For Ni3PtGe4 (Pm) I looked for the share of Ni replaced by Co that gives a density of states near the Fermi level of 0.54 states/eV per atom, accepting a deviation of up to 0.01 states/eV per atom. The calculations were done with r2SCAN in VASP 6.6.1. Runs are available only at 0, 33.3, 66.7 and 100 %.

Starting point: 66.7 %, with a result of 0.34 states/eV per atom.

That is too low, and one run does not tell me which direction to go, so I tried 33.3 % next. It gives 0.33 states/eV per atom.

The change went the wrong way, so the next setting is 100 %, on the opposite side. It yields 0.54 states/eV per atom.

The result is within tolerance of the target, so no further runs are needed. Total: three runs.